We want to find the pressure at which GaAg2 (P-62m) has a lattice parameter a of 7.5886 Å, give or take 0.0060 Å. The runs use PBEsol in GPAW. Keep in mind that calculations can be run only at 0, 1.5, 3 and 6 GPa, so the answer has to be one of these settings.

The search begins at 0 GPa, with a result of 7.6171 Å.
The result so far is too high, and pressure usually shortens the lattice parameters. On that basis the search continues with 3 GPa, which returns 7.5582 Å.
A linear estimate from the last two runs puts the target near 1.5 GPa. We run at 1.5 GPa, the closest setting available, and get 7.5865 Å.
That is close enough to the target of 7.5886 Å, and the search stops after three runs.